### Which of the crystals of space group I-42d has the wanted band gap?

Using rev-vdW-DF2 calculations in VASP 6.6.1, one crystal at a time, we look among 8 crystals of space group I-42d for a band gap of 5.64 eV, within 0.06 eV. The crystal structures used here had been relaxed beforehand with another method, r2SCAN. The mean atomic mass is already known for every candidate and is listed in the table below.

| candidate | mean atomic mass (u) |
|---|---|
| MgGeAs2 | 62 |
| TlCuTe2 | 131 |
| InAgSe2 | 95 |
| SiO2 | 20 |
| MgGeBi2 | 129 |
| MgGeSb2 | 85 |
| SiTe2 | 94 |
| MgGeP2 | 40 |

Earlier results for crystals of space group I-42d show that mean atomic mass and band gap mostly move in opposite directions, so that a higher mean atomic mass tends to go with a smaller value of band gap. We use this to guide the choice among the candidates.

The search opens with SiTe2, whose band gap is 1.05 eV. Since the result is too low, we choose MgGeP2, whose mean atomic mass of 40 u is lower. The calculation gives 1.42 eV. This is too low, so we turn to a crystal with a lower mean atomic mass: SiO2, whose mean atomic mass is 20 u. It gives 5.67 eV. With this result the search ends, since the crystal matches the target of 5.64 eV.